Screening films that contain carbon by electron affinity

This section describes a search over 13 films that contain carbon. The target is an electron affinity of 2.1 eV, with a tolerance of 0.1 eV, and each electron affinity is computed with PBE0@PBE in GPAW, one candidate at a time. All structures used here were first relaxed with r2SCAN.

We start from results that are already available. Earlier calculations give the following values of band gap for the candidates.

```
candidate        crystal structure              film  band gap (eV)
Cs2PtC2(11-20)               P-3m1             8.6 Å            2.1
SnC(110)               zinc blende   8.9 Å, H-capped            3.2
CaC2(010)                     C2/c             4.1 Å            5.6
CaCN2(11-20)                  R-3m             7.4 Å            4.7
HfSiC2(11-20)                  R3m             8.2 Å            2.1
ZrSiC2(10-10)               P6_3mc             8.5 Å            1.4
CaCd2C3N6(010)                C2/m             5.3 Å            4.3
Rb2CO3(10-11)             P6_3/mcm             6.1 Å            4.5
CsCSN(100)                    Pnma             7.9 Å            5.8
BaMgC2O6(11-20)               R-3m            10.1 Å            6.7
Ba2Li2CS(11-20)              P-6m2             8.3 Å            1.0
Li2CN2(100)                 I4/mmm             5.5 Å            5.0
SiC(10-10)                  P6_3mc  10.7 Å, H-capped            4.2
```

In films that contain carbon, as earlier results show, the electron affinity mostly decreases as the band gap becomes larger. This served as our guide in the search. For HfSiC2(11-20), the first candidate, the calculated electron affinity is 2.4 eV. Too high, so we move to a larger band gap. The candidate SiC(10-10) has 4.2 eV and gives 1.7 eV. The next candidate is chosen with a straight line through the last two results, which meets the target at a band gap of about 3.0 eV. This is closest to SnC(110) (3.2 eV), which gives 2.1 eV. This crystal is the one the search was after. Finding it took three runs in total.